We want to know the biaxial strain in the (001) plane for which the minimum direct gap of Mg2VInO6 (Cc) comes to 1.89 eV within 0.02 eV. Calculations with PBE, carried out in VASP, will tell us. The set of possible settings is fixed: runs can be made at 0, +1, +2 and +3 %, but not at any other value.

The first calculation, at 0 %, yields 2.18 eV.
Since the first run already sat at an end of the range and came out too high, the search can only move the other way. +1 % gives 2.09 eV.
If we draw a straight line through the two most recent results, it meets the target near +3.2 %. We therefore run at +3 %, the closest setting we can use, and get 1.88 eV.
This result is within the tolerance, which completes the search.